**Selecting among single layers by density of states near the Fermi level**

Using AM05 in Quantum ESPRESSO, we calculate the density of states near the Fermi level of 9 single layers one by one until a value of 0.93 states/eV per atom, within 0.02 states/eV per atom, is found. For each candidate, the mean nearest-neighbour distance from earlier calculations is given below.

| candidate | mean nearest-neighbour distance (Å) |
|---|---|
| TiTe2 | 2.748 |
| SnTe2 | 2.937 |
| TaNbSe2S2 | 2.497 |
| Pd2TeSe | 2.510 |
| Ni2TeSe | 2.337 |
| ZrTe2 | 2.885 |
| Mn2TeSe | 2.398 |
| NbSnS4 | 2.485 |
| Cu2TeSe | 2.423 |

Earlier results for single layers show that those with a larger mean nearest-neighbour distance mostly have a lower density of states near the Fermi level. This guides the choice of candidates.

For Pd2TeSe, the first candidate, the density of states near the Fermi level comes out as 0.72 states/eV per atom. Being below the target, the result calls for a smaller mean nearest-neighbour distance. The next candidate, Ni2TeSe at 2.337 Å, gives 0.92 states/eV per atom. It is the crystal that was looked for, and the search ends here.